**Which of the crystals with the rock-salt structure has the wanted shear modulus**

The aim is to find, among 9 crystals with the rock-salt structure, a crystal whose shear modulus is 176 GPa, to within 6 GPa. Candidates are calculated one after the other using PBEsol in SIESTA. Earlier calculations already give the formation energy for every candidate, as listed here.

```
candidate,formation energy (eV/atom)
ZrGe,-0.8226
TaP,-0.5120
ZnTe,-0.1200
ScBi,-0.7247
HgTe,-0.1453
VN,-1.4116
TaC,-0.7306
CdTe,-0.2477
ScS,-2.1296
```

For crystals with the rock-salt structure, earlier results point to a simple pattern: the formation energy and the shear modulus tend to move in opposite directions. A higher formation energy mostly means a lower shear modulus, and the choice follows from that. The search starts with TaP, which gives 83 GPa. Since the result is below the target, a crystal with a lower formation energy comes next. VN, at −1.4116 eV/atom, gives 174 GPa. That matches 176 GPa within the tolerance, so this crystal is the one sought, found after two runs.